### Search among crystals that contain phosphorus for a specified shear modulus

The aim is to identify which of 12 crystals that contain phosphorus has a shear modulus of 43 GPa, within 1 GPa. The shear modulus is calculated for one candidate at a time with LDA in CP2K. The formation energy of each candidate is known from earlier calculations and is listed below.

| candidate | formation energy (eV/atom) |
|---|---|
| AsPTe2Se (R3m) | 0.00 |
| Al4GaP5 (Imm2) | -0.59 |
| Zn2SiGeP4 (I-4) | -0.28 |
| In4SbAs2P (P-42m) | -0.16 |
| Al2AsP (P-4m2) | -0.56 |
| ZnPbP2 (I-42d) | -0.03 |
| Al3P2N (Imm2) | -0.85 |
| GaInP2 (P-4m2) | -0.30 |
| Al2GaAs2P (I-4m2) | -0.48 |
| Al4AsP3 (Pm-3m) | -0.35 |
| Al4PN3 (P-43m) | -1.20 |
| GaInAsP (Pmm2) | -0.27 |

The choice of candidates is guided by earlier results for crystals that contain phosphorus, in which a higher formation energy mostly goes with a lower shear modulus.

Starting with Al3P2N, a value of 62 GPa was obtained. As the last result is too high, Al2GaAs2P, with a higher formation energy (-0.48 eV/atom), was calculated next and gave 46 GPa. A straight line through the last two results put the target at a formation energy of about -0.41 eV/atom. Of the remaining candidates, Al4AsP3 came nearest (-0.35 eV/atom) and gave 48 GPa. Contrary to expectation, Al4AsP3 gave a result further from the target, so the formation energy cannot serve as the sole guide. Further candidates are considered. To bring the value down, the search moved to a higher formation energy: GaInAsP, with -0.27 eV/atom, gave 39 GPa. A linear estimate from the last two points places the target near a formation energy of -0.31 eV/atom. The closest remaining candidate is GaInP2, at -0.30 eV/atom, which yielded 43 GPa. This is within the tolerance of the target, so this crystal is the one sought, and the search was ended after five runs.